Calculations with PBEsol in Quantum ESPRESSO are used to find which of 12 crystals that contain aluminium has an elastic constant C11 of 215.52 GPa. Candidates are taken one by one, and a deviation of up to 10.00 GPa is accepted. The formation energy of each candidate is known from earlier calculations:

<table>
<tr><th>candidate</th><th>structure</th><th>formation energy (eV/atom)</th></tr>
<tr><td>YAlN2</td><td>P4/mmm</td><td>-1.17</td></tr>
<tr><td>ZrAlAu</td><td>half-Heusler</td><td>-0.59</td></tr>
<tr><td>Al2PN</td><td>R-3m</td><td>-0.52</td></tr>
<tr><td>AlGaIn2Sb4</td><td>P3m1</td><td>-0.07</td></tr>
<tr><td>AlIn2N3</td><td>P-3m1</td><td>-0.26</td></tr>
<tr><td>Al2SbAs</td><td>R3m</td><td>-0.24</td></tr>
<tr><td>Al3SbAs2</td><td>I-4m2</td><td>-0.31</td></tr>
<tr><td>AlPd</td><td>P2_13</td><td>-0.93</td></tr>
<tr><td>ZnAlAu</td><td>half-Heusler</td><td>-0.28</td></tr>
<tr><td>TaAlRu2</td><td>Heusler</td><td>-0.71</td></tr>
<tr><td>LaAlInN3</td><td>P3m1</td><td>-0.61</td></tr>
<tr><td>Al2CdS4</td><td>spinel</td><td>-1.01</td></tr>
</table>

Earlier results for crystals that contain aluminium show that those with a higher formation energy mostly have a lower elastic constant C11. This guides the choice of the next candidate.

The first candidate is AlPd. Its elastic constant C11 comes out as 270.83 GPa. Since the value is too high, TaAlRu2 is chosen next for its higher formation energy, -0.71 eV/atom. It gives 460.71 GPa. This is against the rule of thumb: TaAlRu2 lies further from the target. Other factors besides the formation energy matter. The search continues. Since the value is too high, AlGaIn2Sb4 is chosen next for its higher formation energy, -0.07 eV/atom. It gives 80.43 GPa. The last two results, on a straight line, point to a formation energy of about -0.30 eV/atom. Among those left, Al3SbAs2 is closest with -0.31 eV/atom. Its result is 119.21 GPa. Since the value is too low, LaAlInN3 is chosen next for its lower formation energy, -0.61 eV/atom. It gives 218.59 GPa. This crystal meets the target, which ends the search after five runs.